The task is to find the shear strain between [1-100] and [11-20] at which the band gap of In2O3 (R-3c) reaches 3.511 eV, within 0.006 eV. Each run is a DD-RSH-CAM calculation in VASP 6.6.1. These calculations start from structures relaxed with another method, HSE06. Only the settings 0, +2.25, +4.5 and +6.75 % are supported for runs.

The initial run is made at 0 % and gives 3.588 eV. With the first run at an end of the range and its value too high, only one direction is left to explore. The workflow continues with +4.5 %: 3.515 eV. With this result inside the tolerance, the workflow finishes after two runs.